The volume per atom of Hf2SiC (Pmmn) as a function of pressure

We searched for the pressure that brought the volume per atom of Hf2SiC (Pmmn) to 14.7 Å³, to within 0.1 Å³, using r2SCAN calculations in the unnamed plane-wave code. Only a fixed set of settings was available for the simulations: 0, 3, 6 and 12 GPa.

The first run, at 0 GPa, gave 15.7 Å³.
The value so far was too high. Since pressure lowers the volume per atom, the next run used 3 GPa, which gave 15.4 Å³.
A linear estimate from the last two runs put the target near 10.0 GPa, so the run was made at 12 GPa, the closest setting available. It gave 14.6 Å³.
That settled it. The result lay within the tolerance, and three runs had been enough.

The following table gathers the runs described so far, from first to last.

| pressure (GPa) | volume per atom (Å³) |
|---|---|
| 0 | 15.7 |
| 3 | 15.4 |
| 12 | 14.6 |